**Matching a wanted formation energy within crystals of space group Cm that contain sulfur**

Which of 12 crystals of space group Cm that contain sulfur has a formation energy of -0.499 eV/atom, within 0.040 eV/atom? We calculate the formation energy for one candidate at a time with r2SCAN+D3(BJ) in VASP 6.6.1. From earlier calculations, the volume per atom of every candidate is already known:

```
candidate,volume per atom (Å³)
Nb2PdSe3S3,20.53
GaSb3Te2Se3S,27.64
Hf2Sn2Se5S3,24.79
Bi6Te3SeS5,29.23
HfMoS4,19.52
Mo4Te2SeS5,20.24
In4Se3S,28.79
Ga4SeS3,22.28
Sb2Te2S,30.73
Zr2SeS3,23.47
Ga6Te2Se3S,26.35
Ga3InTe2SeS,28.06
```

The search draws on earlier results for crystals of space group Cm that contain sulfur, which show that a larger volume per atom mostly comes with a higher formation energy.

First, we calculate Mo4Te2SeS5 and obtain -0.808 eV/atom.

To bring the result up toward the target, we choose a larger volume per atom: Ga4SeS3 with 22.28 Å³, giving -0.777 eV/atom.

This is too low, so the next candidate has a larger volume per atom: Hf2Sn2Se5S3, at 24.79 Å³. It gives -1.082 eV/atom.

The value for Hf2Sn2Se5S3 departs from the target instead of approaching it, so the volume per atom alone does not guide the search reliably. Further candidates follow. Since the value is too low, the next choice is Bi6Te3SeS5, with a larger volume per atom of 29.23 Å³. The calculation returns -0.343 eV/atom.

Joining the last two results by a straight line gives a volume per atom of roughly 28.29 Å³. We take Ga3InTe2SeS (28.06 Å³), the nearest candidate left, and obtain -0.491 eV/atom.

This crystal matches the target of -0.499 eV/atom, so no further candidate is needed.